# Finding the share of La replaced by Lu at which La3YO6 (Pm) reaches a target lattice parameter c

Calculations with SevenNet-l3i5+D3(BJ) in SevenNet are used to locate the share of La replaced by Lu at which La3YO6 (Pm) has a lattice parameter c of 6.67 Å, within 0.01 Å. Calculations are available only at 0, 33.3, 66.7 and 100 %.

The first run, at 33.3 %, gives 6.64 Å. This is too low, and a single run does not show which direction raises it, so a second run is made at 100 %. It gives 6.20 Å. The last step went in the wrong direction, so the next run is made on the other side, at 0 %. It gives 6.67 Å. This satisfies the tolerance around the target 6.67 Å, and the search concludes after three runs.